This search runs through 12 crystals that contain selenium one at a time, calculating the volume per atom with PBEsol in VASP, until one gives 23.26 Å³ within 0.50 Å³. Candidates, with their mean atomic mass as already known:

```
candidate   structure  mean atomic mass (u)
Zr4Se3S5           Cm                    64
Zn3CdSeS3        Amm2                    60
Hg8Te3SeS4       Cmm2                   137
TeSeO6            R-3                    38
VCu3SeS3          R3m                    52
Mg2HgTe2Se       P3m1                    97
TlAgSe2          R-3m                   118
NaAgSe         P4/mmm                    70
Zn3Cd3SeS5       P3m1                    64
Bi4Se3           R-3m                   153
HgPb5TeSe5       P3m1                   147
GeSb2Te3Se       Imm2                   111
```

Among crystals that contain selenium, a higher mean atomic mass has mostly gone with a larger volume per atom in earlier results. The search uses this as a guide. First, Mg2HgTe2Se is calculated. Result: 31.29 Å³. Since the value is above the target, the search moves to a lower mean atomic mass. TeSeO6, at 38 u, yields 10.63 Å³. Linear estimate from the last two results: a mean atomic mass of about 74 u. The closest remaining candidate is NaAgSe, at 70 u. Result: 22.93 Å³. With this result inside the tolerance, the crystal is identified and the search is complete after three runs.